# Searching films that contain tin for a wanted work function

The task: find, among 13 films that contain tin, one with a work function of 4.38 eV, to within 0.03 eV. Each candidate is calculated separately with PBEsol in Quantum ESPRESSO 7.5. Earlier calculations give the mean nearest-neighbour distance of each candidate:

| candidate | crystal structure | film | mean nearest-neighbour distance (Å) |
|---|---|---|---|
| CuSn4(110) | Ccce | 11.1 Å | 2.6560 |
| CuAgAuSn(11-20) | P3m1 | 4.2 Å | 2.5621 |
| CuAu3Sn4(100) | C2/m | 5.4 Å | 2.6529 |
| Na2HgSn(110) | F-43m | 5.1 Å | 2.9683 |
| Ni3Sn4(110) | C2/m | 3.8 Å | 2.5117 |
| Ni2CuSn(100) | Ama2 | 8.5 Å | 2.5197 |
| PtSn4(110) | Ccce | 5.6 Å | 2.6765 |
| AuPdSn8(010) | C222 | 5.8 Å | 2.7525 |
| Sn3Se2S(10-10) | P-3m1 | 3.6 Å | 2.6461 |
| Ni2AuSn(110) | Heusler | 8.6 Å | 2.5915 |
| HfSn(001) | P2_13 | 11.2 Å | 2.9205 |
| In5Sn(010) | C2/m | 5.1 Å | 3.0164 |
| GeSn2Pb3(010) | Imm2 | 20.9 Å | 2.7935 |

Earlier results for films that contain tin show that a larger mean nearest-neighbour distance mostly goes with a smaller work function. This guides the choice.

The first candidate is GeSn2Pb3(010). Its work function comes out at 4.27 eV.

The result is below the target. Next: a crystal with a smaller mean nearest-neighbour distance, namely PtSn4(110) (2.6765 Å). Result: 4.40 eV.

The result is within the tolerance of the target. We have found the crystal.